The question is at which share of S replaced by Te the electronic permittivity of Li2S (antifluorite) reaches 4.86, within 0.06. Calculations with PBEsol in Quantum ESPRESSO 7.5 answer it. We can run calculations at the following settings only: 0, 25, 75 and 100 %.

A first calculation at 0 % yields 3.96. The first run was made at a setting at one end of the range, and its value was too low, so only settings on one side remain. The next run therefore uses 25 %, which gives 4.30.

A straight line through the two latest runs suggests about 66 %. The run is made at 75 %, the closest available setting. It gives 4.90. The result falls inside the tolerance. The search is complete.